Question: which biaxial strain in the (100) plane gives CoNiGe2 (Pmc2_1) a strain normal to the plane of 1.79 %, to within 0.20 %? Runs with the unnamed plane-wave code at the r2SCAN level settle it. The possible settings are -2, -1, +1 and +2 %, and no others.

The first run, at +2 %, gives -2.98 %.
-1 % is run next, because the value is too low and a crystal that is stretched in a plane usually gets thinner across it. It gives 1.14 %.
Still short of the target after the last step, we go further to -2 %, which yields 2.26 %.
The search ends without a match. The target, 1.79 %, lies between the results for the neighbouring settings -2 % and -1 %, yet both miss it by more than the tolerance. -2 % comes closest, at 2.26 %. Linear interpolation puts the target near -1.6 %.